## Searching crystals of space group R-3m for a target band gap

Using GPAW with r2SCAN, we calculate the band gap of 10 crystals of space group R-3m one at a time, until one reaches 1.064 eV within 0.200 eV. All crystal structures used here come from an earlier relaxation with rev-vdW-DF2.

Below, every candidate appears with its known mean atomic mass.

```json
[
  {"candidate": "CaCl2", "mean atomic mass (u)": 37.0},
  {"candidate": "HgCl2", "mean atomic mass (u)": 90.5},
  {"candidate": "CdCl2", "mean atomic mass (u)": 61.1},
  {"candidate": "NiCl2", "mean atomic mass (u)": 43.2},
  {"candidate": "FeCl2", "mean atomic mass (u)": 42.2},
  {"candidate": "NiBr2", "mean atomic mass (u)": 72.8},
  {"candidate": "PtTe", "mean atomic mass (u)": 161.3},
  {"candidate": "ZnCl2", "mean atomic mass (u)": 45.4},
  {"candidate": "SnTe", "mean atomic mass (u)": 123.2},
  {"candidate": "NiI2", "mean atomic mass (u)": 104.2}
]
```

For crystals of space group R-3m, earlier results mostly pair a higher mean atomic mass with a smaller band gap. Candidates are picked with this in mind.

A first run on CaCl2 yields 5.741 eV.

Too high. Moving to a higher mean atomic mass, we try SnTe (123.2 u) and get 0.000 eV.

The linear estimate from the last two results is a mean atomic mass of about 107.2 u. NiI2, with 104.2 u, is nearest among those left and gives 0.935 eV.

That matches the target of 1.064 eV, and the search among crystals stops here.